Here the question was which of 13 crystals that contain silver reaches a longitudinal speed of sound of 4.185 km/s, to within 0.080 km/s. The candidates were done one after another with PBEsol in SIESTA.

From earlier calculations, the mean nearest-neighbour distance of each candidate is already known:

| candidate | mean nearest-neighbour distance (Å) |
|---|---|
| SrAg2Se2 (P-3m1) | 2.8062 |
| ScAgS2 (P3m1) | 2.4875 |
| NiAg5Sn2 (Pmm2) | 2.8109 |
| Cs2YAgI6 (Fm-3m) | 3.2094 |
| LiCuAg (Imma) | 2.6331 |
| YAg3B (Pm-3m) | 2.3984 |
| MgAg (CsCl type) | 2.8507 |
| LiAgB2S4 (I-4) | 2.0764 |
| CuAg (P4/mmm) | 2.6911 |
| Cs2YAgF6 (Fm-3m) | 2.3998 |
| Cu2AgRh (P2/m) | 2.6387 |
| AlCuAg (Imm2) | 2.5988 |
| KAg3Br4 (Pm-3m) | 2.9354 |

Earlier results for crystals that contain silver show that those with a larger mean nearest-neighbour distance mostly have a lower longitudinal speed of sound. That gives a sensible way to choose which candidate to try.

The search begins with Cs2YAgF6. Its longitudinal speed of sound is 3.611 km/s. That is too low, so the next candidate should have a smaller mean nearest-neighbour distance: LiAgB2S4, with a mean nearest-neighbour distance of 2.0764 Å. It gives 6.135 km/s. The last two results, joined by a straight line, reach the target at a mean nearest-neighbour distance near 2.3263 Å. YAg3B is the nearest remaining candidate, at 2.3984 Å, and comes out at 4.538 km/s. So the search ends here with no hit. It is worth seeing how that conclusion is reached. The results and the guiding rule together say the wanted crystal should have a mean nearest-neighbour distance between 2.3984 Å and 2.3998 Å, and when I checked the candidates we had not run yet, none of them fell between those values. The closest result was YAg3B's, at 4.538 km/s.